Search over biaxial strain in the (110) plane for a prescribed volume per atom of Ba2ZrSnO6 (P4/mmm)

This section describes a search for the biaxial strain in the (110) plane at which the calculated volume per atom of Ba2ZrSnO6 (P4/mmm) equals 14.4 Å³ within 0.1 Å³. All runs used rigid-ion Morse as implemented in LAMMPS. Runs are available at -2.4, -1.2, 0, +1.2 and +2.4 % and at no other settings.

Starting at −2.4 %, we obtain 13.9 Å³.

Because stretching a crystal usually gives it more volume, a result that is too low points towards 0 %. The calculation at that setting gives 14.4 Å³.

As this falls within the tolerance, the search stops, having taken two runs in total.